Search among crystals of space group I-4m2 that contain tin for a given elastic constant C33

We screen 13 crystals of space group I-4m2 that contain tin for an elastic constant C33 of 105.1 GPa, within 10.0 GPa, calculating one candidate after another with MACE-MPA-0 in MACE.

Earlier calculations provide the formation energies below for the candidates.

| candidate | formation energy (eV/atom) |
|---|---|
| Ge5Sn2Pb3 | 0.166 |
| HfSiGeSnO8 | -2.503 |
| HfSi2SnO8 | -2.790 |
| CuAg2Sn | 0.054 |
| ZrHfSiSnO8 | -2.863 |
| SnSbO4 | -1.553 |
| LaGdGe2Sn2 | -0.506 |
| Zr2SiSnO8 | -2.819 |
| Si3GeSn2 | 0.126 |
| HfGe2SnO8 | -2.205 |
| Hf2SiSnO8 | -2.911 |
| Si2Ge3Sn | 0.070 |
| Si4SnC5 | -0.036 |

Earlier results for crystals of space group I-4m2 that contain tin show that those with a higher formation energy mostly have a lower elastic constant C33, which guides the choice. The first candidate is ZrHfSiSnO8, with an elastic constant C33 of 432.2 GPa. Too high, so we move to a higher formation energy: Si4SnC5, with -0.036 eV/atom, gives 306.9 GPa. The value is above the target. A candidate with a higher formation energy, Ge5Sn2Pb3 at 0.166 eV/atom, gives 47.5 GPa. Linear estimation from the last two results suggests a formation energy near 0.121 eV/atom. Among the remaining crystals, Si3GeSn2 with 0.126 eV/atom is closest and gives 98.5 GPa. The result meets the target of 105.1 GPa within tolerance, and the search ends with this crystal after four runs.